We want the band gap of GaInAs2 (R3m) to be 0.27 eV, give or take 0.05 eV. The setting we change is the share of In replaced by Al. Each run is a PBE calculation in GPAW with local orbitals. We did not relax the structures with the same method. That step was done with PBEsol. Keep the available settings in mind. They are 0, 50, 75 and 100 %, and nothing in between.

We start at 0 %. The result is 0.00 eV.

Since the first setting was at the end of the list and gave a value that is too low, the remaining settings all lie on one side. We take 50 %. The result is 0.27 eV. The search ends here, after two runs, since this result meets the target within the tolerance.